Among 11 crystals that contain fluorine, the one with a degree of spin polarisation near the Fermi level of 24.18 %, within 1.00 %, is sought. Candidates are calculated one after another with PBE, using Quantum ESPRESSO.

Values of volume per atom from earlier calculations are available for all candidates and are given below.

```
candidate,structure,volume per atom (Å³)
Cs2TiAgF6,Fm-3m,18.61
Cs2TlNiF6,Fm-3m,19.10
CsLiCuF4,P4/mmm,16.70
Rb2TiAgF6,Fm-3m,17.61
V2HF,P-4m2,10.44
K2InCoF6,Fm-3m,16.13
K2FeCuF6,P4/mmm,14.61
K2CoAgF6,Fm-3m,15.96
Cs2VTlF6,Fm-3m,20.62
MnWF6,R-3,16.48
CuClF,half-Heusler,14.78
```

Earlier results for crystals that contain fluorine show that a larger volume per atom mostly goes with a higher degree of spin polarisation near the Fermi level. This tendency guided the choice of candidates.

The search begins with Rb2TiAgF6, which gives 97.73 %. Since the result is too high, V2HF is chosen next for its smaller volume per atom of 10.44 Å³. Its calculated value is 24.34 %. Its value lies within the tolerance, and it is thus the crystal sought.